## Matching a target band gap within a set of crystals of space group P-3m1

Target: a band gap of 0.692 eV, within 0.080 eV, among 11 crystals of space group P-3m1. Candidates are calculated one at a time with PBEsol in PySCF. Before these calculations, all structures had been relaxed with r2SCAN. The table lists the mean atomic mass of each candidate, known beforehand.

```
candidate  mean atomic mass (u)
SrZn2N2                   49.28
Rb2AgI3                  109.92
CsAu3S2                  131.32
SrCa2P2                   45.94
SrZn2As2                  73.64
LiIrS2                    65.82
CsAu3Se2                 146.96
Cs3P2Br9                  84.27
SrZn2P2                   56.07
ZrMoN2                    53.80
Rh3Si2                    72.98
```

Earlier results for crystals of space group P-3m1 show that those with a higher mean atomic mass mostly have a larger band gap. This guides the choice of candidates.

Starting with LiIrS2, the calculation gives 1.048 eV.

Too high. Next is SrZn2N2, with the lower mean atomic mass of 49.28 u, giving 0.400 eV.

From a straight line through the last two points, the target corresponds to a mean atomic mass of about 56.73 u. SrZn2P2, at 56.07 u, comes nearest among those left and yields 0.716 eV.

This crystal is the one sought. Search complete.